# Crystals that contain manganese: selection of a crystal with a given maximum atomic spin moment

A crystal with a maximum atomic spin moment of 2.53 μB, within a tolerance of 0.05 μB, is sought among 13 crystals that contain manganese. Calculations are performed one crystal at a time, with AM05 in VASP.

The table below lists the mean nearest-neighbour distance of the candidates, as determined in earlier calculations.

```
candidate      structure  mean nearest-neighbour distance (Å)
Mn3CoNiPt           P4mm                                 2.50
MnFeAgGe           F-43m                                 2.60
MnAlNiSn           F-43m                                 2.69
MnCoNiPt            Pmmm                                 2.54
MnCo2Ge          Heusler                                 2.45
MnPtSb      half-Heusler                                 2.66
Zr3Mn3Sn2          P-6m2                                 2.94
MnCoAgGe           F-43m                                 2.59
MnNi           CsCl type                                 2.48
MnS2                Pnnm                                 2.20
Mn2Ni5Pt          P4/mmm                                 2.49
MnAu2             I4/mmm                                 2.73
MnFeCo3Ni3          P4mm                                 2.44
```

Among crystals that contain manganese, a larger mean nearest-neighbour distance has mostly been found together with a larger maximum atomic spin moment in earlier results, and the search is guided accordingly.

1. The search begins with MnNi, giving 3.40 μB.
2. As the last result is too high, MnS2, with a smaller mean nearest-neighbour distance (2.20 Å), was calculated next and gave 1.09 μB.
3. Joining the last two results by a straight line, the target corresponds to a mean nearest-neighbour distance of approximately 2.37 Å. The calculation for MnFeCo3Ni3, the nearest remaining candidate at 2.44 Å, gave 2.62 μB.

After three runs, the search was concluded. According to the guiding rule and the values computed so far, a suitable crystal would be expected to have a mean nearest-neighbour distance in the range from 2.20 Å to 2.44 Å. None of the remaining candidates lies in this range. Of the crystals examined, MnFeCo3Ni3 came closest, with 2.62 μB.